# Searching crystals that contain hafnium for a given mean nearest-neighbour distance

Which of 15 crystals that contain hafnium has a mean nearest-neighbour distance of 2.5699 Å, within 0.0200 Å? The mean nearest-neighbour distance is calculated for one candidate at a time with PBEsol in VASP.

The mean atomic mass of every candidate is already known. The table lists it.

| candidate | structure | mean atomic mass (u) |
|---|---|---|
| Hf2GePbO6 | P4/mmm | 73.3 |
| Sr3Hf2PbO9 | P-3m1 | 64.7 |
| HfTiNi2Sn2 | P-4m2 | 96.9 |
| Lu2Hf2O7 | Fd-3m | 74.4 |
| KScHf2Se6 | Amm2 | 91.5 |
| Hf2Nb2Mo2C5 | Cm | 72.2 |
| Hf3TiN4 | R-3m | 79.9 |
| ZrHfPd2Sn2 | P-4m2 | 120.0 |
| Hf2MoCN2 | P3m1 | 82.2 |
| Hf3GeO8 | Immm | 61.3 |
| HfNbO4 | Pc | 55.9 |
| ZrHf2C3 | C2/m | 80.7 |
| HfSi3Ge2C2 | R3m | 54.0 |
| Zr6HfRuN8 | P2/m | 58.7 |
| HfMoSiN | R3m | 79.1 |

Among crystals that contain hafnium, a higher mean atomic mass has mostly gone with a larger mean nearest-neighbour distance in earlier results. The search uses this to choose among the candidates.

A first calculation for HfMoSiN gives a mean nearest-neighbour distance of 2.2657 Å.

Since the value is too low, the next candidate should have a higher mean atomic mass. For HfTiNi2Sn2 (96.9 u), the result is 2.5735 Å.

The result for HfTiNi2Sn2, 2.5735 Å, meets the target. In total, two runs were needed.